# The biaxial strain in the (001) plane at which GaTlAsP (Pmm2) reaches the density I was after

At which biaxial strain in the (001) plane does the density of GaTlAsP (Pmm2) come to 6.168 g/cm³, within 0.007 g/cm³? I tried to answer this with MACE-MPA-0 calculations in MACE. I could only run the calculations at -1.5, -0.75, 0, +0.75 and +1.5 %, so the answer has to come from those settings.

I started at 0 % and got 6.149 g/cm³.

So far the value was too low. It is well established that stretching a crystal usually lowers its density, so the next setting to try was -1.5 %, and it gave 6.225 g/cm³.

-1.5 % and 0 % lie on either side of the target, so -0.75 % is the natural next step. It gives 6.186 g/cm³.

The search finishes without a match. The target of 6.168 g/cm³ falls between the results for the neighbouring settings -0.75 % and 0 %, yet both miss it by more than the tolerance. I would pick -0.75 %, at 6.186 g/cm³, as the closest, and a straight line between the two results crosses the target at roughly -0.39 %.